BP (zinc blende): choosing the isotropic strain to obtain a given band gap

Calculations with the unnamed plane-wave code, using PBE, are employed to determine the isotropic strain at which the band gap of BP (zinc blende) equals 1.37 eV to within 0.01 eV. Calculations are, however, available only at -3.43, 0, +0.54, +0.93, +2.52 and +3.28 %, so the answer must be drawn from these settings alone.

We begin at 0 %, which gives 1.25 eV. The result lies below the target, but one run cannot indicate the direction to move. A second run at +0.54 % gives 1.27 eV. Taking the last two results to lie on a straight line gives an estimate of about +3.24 %, and the run is made at the nearest available setting, +3.28 %. It gives 1.38 eV. The target of 1.37 eV is thereby met to within the tolerance, and the search stops here.